The aim is to find the biaxial strain in the (111) plane at which the in-plane stress of ZnO (rock salt) comes to -3.1 GPa, within 0.6 GPa, using SevenNet-l3i5 calculations in SevenNet. Calculations can be carried out only at the following settings: -2, -1, +1 and +2 %.

The first run, at +2 %, gives 5.5 GPa.

Because more stretching needs more tensile stress, a value that is too high indicates which side to search next. The choice is -1 %, giving -2.9 GPa. Here the result falls within the tolerance, which concludes the search.